Among 17 crystals that contain phosphorus, we looked for one with a band gap of 0.668 eV, within 0.070 eV. The band gap was calculated with MS2 in GPAW, candidate by candidate. Before these calculations, the structures were relaxed with PBEsol. The mean atomic mass did not need calculating. It was known for all candidates, as follows.

```
candidate     structure  mean atomic mass (u)
Ga5InSbAs2P3         Pm                    69
InBSbP             P3m1                    70
NbP             WC type                    62
Al4SbAsP2          Pmm2                    46
GaB2P3             Imm2                    31
Ga2InP3            Imm2                    58
Ni2AsP            P-6m2                    56
Ga3In3As4P2          Pm                    76
In2AsP             R-3m                    84
BaLiP          P6_3/mmc                    58
Li2PbBiP           P4mm                    92
Li4Mg4As3P        P-43m                    32
Ba2Hf2P3Cl3       P-6m2                    83
Ca3Ag3As2P        P-62m                    69
TaNbP2             Imm2                    84
GaInP2             Aem2                    62
K4ZnAsP             R3m                    47
```

Earlier results for crystals that contain phosphorus showed a pattern. Those with a higher mean atomic mass mostly had a smaller band gap. This guided the choice.

The first candidate was GaInP2. Its band gap came out as 1.628 eV. The result was above the target. We chose In2AsP, whose mean atomic mass was higher at 84 u. It gave 0.000 eV. A straight line through the last two results put the target at a mean atomic mass of about 75 u. Of the crystals left, Ga3In3As4P2 came nearest, with 76 u. It gave 0.495 eV. Fitting a straight line to the last two results gave a mean atomic mass of about 73 u. The next run was on InBSbP, with 70 u. The value was 0.527 eV. The value fell short, so we moved to a lower mean atomic mass. Ga5InSbAs2P3, at 69 u, gave 0.656 eV. This was the crystal we were looking for. The search stopped.